The question considered here is which of 13 crystals of space group P3m1 reaches a volume per atom of 26.4 Å³ to within 0.9 Å³. Calculations in Quantum ESPRESSO with vdW-DF3-opt1 address it, candidate by candidate. Values of the mean atomic mass, available beforehand for every candidate, are collected in the table below.

| candidate | mean atomic mass (u) |
|---|---|
| InB2SbP2 | 53 |
| CaMg2AsP | 39 |
| GaB2SbP2 | 46 |
| BaMg2AsP | 58 |
| ZrZnN2 | 46 |
| BiTeI | 154 |
| LiAlTe2 | 72 |
| SbTeI | 125 |
| AlB2SbP2 | 39 |
| AgGaS2 | 60 |
| ZrCuN2 | 46 |
| ZrCdN2 | 58 |
| SrMg2AsP | 48 |

The choice of candidates draws on earlier results for crystals of space group P3m1, which indicate that a higher mean atomic mass mostly goes together with a larger volume per atom.

For ZrZnN2, the first crystal considered, the volume per atom comes out as 12.2 Å³. This value is too low, so a crystal with a higher mean atomic mass is considered next: SbTeI, whose mean atomic mass is 125 u. It gives 35.4 Å³. Since the result exceeds the target, the next candidate is chosen with a lower mean atomic mass. This is LiAlTe2, with a mean atomic mass of 72 u, and its calculation yields 26.2 Å³. With this result, the crystal sought has been found, the target of 26.4 Å³ having been met after three runs.